**Finding the pressure at which CoRuSi2 (P4mm) reaches a target Fermi velocity**

The goal is to find the pressure that brings the Fermi velocity of CoRuSi2 (P4mm) to 2.717 ×10⁵ m/s, with a tolerance of 0.006 ×10⁵ m/s. Each run is a PBE calculation in VASP. Keep in mind that runs exist for 0, 3, 6, 9 and 12 GPa only.

We start at 0 GPa and get 2.684 ×10⁵ m/s.

Our first run sat at the end of the range of settings, and its value came out too low. Only settings on one side remain, so we try 3 GPa next, which gives 2.717 ×10⁵ m/s.

This is within the tolerance, so the search ends here.